The question here is which of 11 crystals of three elements has an effective electron mass of 0.65 mₑ, to within 0.02 mₑ. I calculated the effective electron mass of the candidates one after another with LDA, using CP2K. The structures used here had been relaxed with PBEsol in advance.

The following table gives the previously calculated minimum direct gap for each candidate.

```
candidate,structure,minimum direct gap (eV)
Cs2SnCl6,Fm-3m,2.388
SiC3O8,C2,6.537
Na4HgP2,R-3m,0.972
AlInO3,R-3c,2.062
Al3In2N5,R3m,1.064
Si5GeN8,I-4,3.813
Al2InAs3,C222,0.974
La2SeO2,P-3m1,2.609
Sc3InO6,R3,3.929
Si3CO8,R3m,5.175
Al4GaAs5,R3m,1.154
```

Within crystals of three elements, earlier calculations show that the effective electron mass mostly rises together with the minimum direct gap, such that a larger minimum direct gap means a larger effective electron mass. The search followed this trend. The first candidate was Na4HgP2, for which I obtained an effective electron mass of 0.21 mₑ. This is too low, so I turned to a crystal with a larger minimum direct gap: La2SeO2, whose minimum direct gap is 2.609 eV. It gave 0.66 mₑ. This crystal is therefore the one I was looking for.